Using PBE+D3(BJ) in Quantum ESPRESSO, we look for the pressure at which the band gap of MgSnO2 (P4mm) equals 1.15 eV to within 0.03 eV. We can run the calculation at 0, 1, 2 and 4 GPa, and at no other setting.

We start at 0 GPa and obtain 1.50 eV. Because the first run already sat at the end of the range and came out too high, every remaining setting lies on one side of it. We therefore continued with 2 GPa and obtained 1.15 eV. This is within the tolerance, so the search ends here.